The biaxial strain in the (11-20) plane is varied until the in-plane stress of MgZnO2 (R-3m) comes to -3.0 GPa, within 0.5 GPa. The runs use PET-OMAD-S in UPET. A run can be set up at -1.5, -0.75, +0.75 and +1.5 %, but not at any other setting.

The first setting is +1.5 %, and it gives 4.8 GPa.

So far the result is too high. It is known that more stretching needs more tensile stress. This points to -0.75 % as the next setting, which gives -2.8 GPa. That lies within the tolerance around the target of -3.0 GPa. The search stops here.